Searching crystals of two elements for a target maximum zone-centre phonon frequency without LO shift

This page records a search among 14 crystals of two elements for a maximum zone-centre phonon frequency without LO shift of 298.2 cm⁻¹, with a tolerance of 20.0 cm⁻¹. Each candidate is calculated in turn with r2SCAN in VASP.

For every candidate, the mean atomic mass is known in advance and is listed below.

| candidate | mean atomic mass (u) |
|---|---|
| InSb (wurtzite) | 118.29 |
| AgMo (Cmmm) | 101.91 |
| MoO3 (ReO3 type) | 35.99 |
| RuMo (Pmma) | 98.51 |
| HfIr3 (Cu3Au type) | 188.79 |
| BiO2 (C2/c) | 80.33 |
| TaN (wurtzite) | 97.48 |
| Ti3Au (Pm-3n) | 85.14 |
| BaSe (rock salt) | 108.15 |
| NiAs (NiAs type) | 66.81 |
| CaIn2 (cubic Laves) | 89.91 |
| Nb2N (CdI2 type) | 66.61 |
| NiHg4 (Im-3m) | 172.21 |
| Cr2C (CdI2 type) | 38.67 |

For crystals of two elements, previous results suggest that the maximum zone-centre phonon frequency without LO shift is usually lower when the mean atomic mass is higher. This steers the search. The first candidate is Nb2N, and its maximum zone-centre phonon frequency without LO shift comes out as 526.2 cm⁻¹. Too high, then, so we look for a higher mean atomic mass and pick BaSe (108.15 u). The result is 107.8 cm⁻¹. From a straight line through the last two results, the mean atomic mass we want is about 89.25 u. The nearest remaining candidate is CaIn2 (89.91 u), giving 189.9 cm⁻¹. The linear estimate from the last two results is a mean atomic mass of about 65.85 u. The closest remaining candidate is NiAs, at 66.81 u, which gives 285.0 cm⁻¹. That matches the target of 298.2 cm⁻¹, and the search stops after four runs.